At which thickness of a film with (10-10) faces does the mean nearest-neighbour distance of TiCoSi (P-62m) reach 2.400 Å, within 0.002 Å? We answer this with CHGNet 0.3.0 calculations in the chgnet package. The workflow accepts only 5.2, 10.3, 15.5 and 20.6 Å as settings, so the answer has to come from this list.

At 10.3 Å, the first calculation yields 2.393 Å.

This is too low, and one run does not show which way to go, so we try 5.2 Å next. It gives 2.365 Å.

Since that step goes the wrong way, we try 20.6 Å, on the other side, which gives 2.407 Å.

The target lies between the results at 10.3 Å and 20.6 Å, so we try 15.5 Å, which lies between them. It gives 2.400 Å.

The result falls within the tolerance, and we stop after four runs.